# Young's modulus as a selection criterion for crystals that contain indium

Which of 12 crystals that contain indium has a Young's modulus of 100.65 GPa, within 9.00 GPa? The Young's modulus is calculated with PBE in the unnamed plane-wave code, one candidate at a time.

Earlier calculations have already determined the mean nearest-neighbour distance of each candidate. These values are listed here.

| candidate | mean nearest-neighbour distance (Å) |
|---|---|
| GaIn2N3 (Cm) | 2.0560 |
| Sc3AlInN5 (R3m) | 2.2172 |
| ScInN2 (P4/nmm) | 2.2482 |
| In4Cu (I4/mmm) | 3.0452 |
| In6BiSb5 (P-4m2) | 2.8839 |
| La4InGe4Sn (P4/m) | 2.9028 |
| AlInO3 (C2/m) | 1.8549 |
| Al3In3SbAs2P3 (Pm) | 2.5025 |
| In4SbP3 (P3m1) | 2.6160 |
| In2HgS4 (P-42m) | 2.5205 |
| Ga3InSb2As2 (Fmm2) | 2.5856 |
| ScAl2InN4 (P3m1) | 1.9733 |

For crystals that contain indium, earlier results suggest that a larger mean nearest-neighbour distance usually comes with a lower Young's modulus, so the choice follows that trend.

First, In2HgS4 is calculated, with a Young's modulus of 42.04 GPa. The value is too low. Moving to a smaller mean nearest-neighbour distance, we calculate ScInN2, whose mean nearest-neighbour distance is 2.2482 Å, and obtain 277.84 GPa. Linear estimate from the last two results: the target should lie at a mean nearest-neighbour distance near 2.4528 Å. The closest remaining candidate is Al3In3SbAs2P3, with 2.5025 Å. Its result is 81.58 GPa. After three runs, the search stops. The guiding rule, applied to the results so far, calls for a mean nearest-neighbour distance between 2.2482 Å and 2.5025 Å, and no candidate that remains untried has a mean nearest-neighbour distance in that interval. The nearest value was found for Al3In3SbAs2P3: 81.58 GPa.